**Tuning the lattice parameter b of Zr4HfN5 (Immm) through the share of Zr replaced by Ti**

The question was at which share of Zr replaced by Ti the lattice parameter b of Zr4HfN5 (Immm) reached 4.3154 Å, within 0.0100 Å. We answered it with PET-MAD-S 1.6 calculations in UPET. We could run the calculations at 0, 25, 50, 75 and 100 % and at no other settings.

We started at 75 %. The result was 4.3996 Å. This was too high. With one run only, the direction was unknown. A run at 50 % gave 4.4719 Å. We had gone the wrong way. We turned back and ran at 100 %. It gave 4.3138 Å. The target was 4.3154 Å, and this result fell within the tolerance. The search ended. An interpolation between the runs placed exactly 4.3154 Å at about 99.5 %.